### Target maximum atomic spin moment of Cr2AlAs (P2_1): scan over biaxial strain in the (100) plane

We searched for the biaxial strain in the (100) plane that brought the maximum atomic spin moment of Cr2AlAs (P2_1) to 2.03 μB, within 0.01 μB, using rSCAN calculations in VASP. Structural relaxation had been carried out earlier with PBEsol, and the relaxed structures were used as given. The available settings were -3, 0, +1.5 and +3 %, and no runs were made at other values.

We started at +3 %, which gave 2.08 μB.

The first result, obtained at the end of the available range, was too high. Only one direction was left to search, and 0 % was tried next. It gave 1.96 μB.

From the last two runs, a linear estimate placed the target near +1.7 %. We used the closest available setting, +1.5 %, and obtained 2.03 μB.

This was within the tolerance, and the search ended there.